**Finding the biaxial strain in the (100) plane at which AlGa2N3 (Cm) reaches a target mean nearest-neighbour distance**

Which biaxial strain in the (100) plane gives AlGa2N3 (Cm) a mean nearest-neighbour distance of 1.9434 Å, allowing 0.0010 Å? The answer comes from calculations with PBEsol, run in VASP 6.6.1. Runs can only be done at 0, +1.5, +3 and +4.5 %. Nothing in between is available.

A first run at 0 % gives a value of 1.9158 Å.

The value so far is too low. Since stretching a crystal usually moves its atoms apart, the next run moves to +3 %, which gives 1.9348 Å.

From a linear estimate through the last two points, the target lies near +4.4 %. The closest available setting, +4.5 %, yields 1.9434 Å.

This lies within the tolerance, and the search ends.